A target maximum zone-centre phonon frequency without LO shift among crystals of space group P-4m2

Using the unnamed code with LDA, the workflow calculates the maximum zone-centre phonon frequency without LO shift of 13 crystals of space group P-4m2 one by one until it finds a value of 703.5 cm⁻¹, within 10.0 cm⁻¹.

Earlier calculations already provide the mean nearest-neighbour distance for every candidate, and these values are collected in the following table.

| candidate | mean nearest-neighbour distance (Å) |
|---|---|
| GaAlP2 | 2.34 |
| LuTaO4 | 2.06 |
| ZrHfO4 | 2.06 |
| MgZnTe2 | 2.65 |
| CaHfNi2C2 | 1.98 |
| MgZnO2 | 1.95 |
| AlInP2 | 2.40 |
| Zr3HfS8 | 2.52 |
| Si3C | 2.04 |
| GaAlN2 | 1.89 |
| Ti2Pt2SiGe | 2.52 |
| MgZnS2 | 2.33 |
| ZrHfS4 | 2.51 |

Since, among crystals of space group P-4m2, the maximum zone-centre phonon frequency without LO shift has mostly been lower where the mean nearest-neighbour distance is larger, the workflow takes this into account when choosing the next candidate.

Beginning with MgZnO2, the workflow obtains a maximum zone-centre phonon frequency without LO shift of 553.6 cm⁻¹. The result falls short of the target, so the search moves to GaAlN2, whose mean nearest-neighbour distance of 1.89 Å is smaller. It gives 704.1 cm⁻¹. This crystal is therefore the one the search was looking for, and the search ends after two runs.